Among 11 crystals of space group P1, one with an electronic permittivity of 5.3 ± 0.2 is sought. Each candidate is calculated in turn, using PBEsol in the unnamed plane-wave code. Earlier calculations give the following values of band gap for the candidates.

| candidate | band gap (eV) |
|---|---|
| Na2H6SeSO10 | 4.037 |
| Al3Ga3As4P2 | 1.343 |
| Zn3Be2CdTe6 | 1.656 |
| Si3GeN4O2 | 4.188 |
| CsK3Tl4O4 | 1.197 |
| Ge3SnSe2S6 | 1.805 |
| Mg4SiGeSn2N8 | 2.038 |
| GeSnSeS3 | 1.727 |
| SiO2 | 5.758 |
| GeO2 | 3.617 |
| B3P2C6N | 1.462 |

Among crystals of space group P1, a larger band gap mostly goes with a lower electronic permittivity, according to earlier results. The search uses this.

1. Candidate 1, Si3GeN4O2: electronic permittivity 3.6.
2. Below target. Na2H6SeSO10, whose band gap is smaller at 4.037 eV, gives 2.3.
3. The result for Na2H6SeSO10 moved away from the target, against the rule of thumb. Band gap is not all that counts. The search continues. To bring the value up, we pick a crystal with a smaller band gap: Mg4SiGeSn2N8, at 2.038 eV. This gives 5.4.

This crystal is the one sought. Search complete.